At what shear strain between [001] and [010] does TaNbAsP (Imm2) reach a mean nearest-neighbour distance of 2.5282 Å, within 0.0005 Å? I addressed this with a series of PBEsol calculations in VASP 6.6.1. Calculations can be carried out only at the following settings: 0, +2.25, +4.5 and +6.75 %.

The initial calculation at 0 % resulted in 2.5378 Å.
Starting from an extreme setting gave a value that was too high. With every remaining setting on one side, +4.5 % was tried next, and the result was 2.5321 Å.
From a linear estimate through the last two points, the target should lie at roughly +7.6 %. I chose +6.75 % as the nearest available setting, which gave 2.5283 Å.
With this value inside the tolerance, I stopped the search after three runs in total.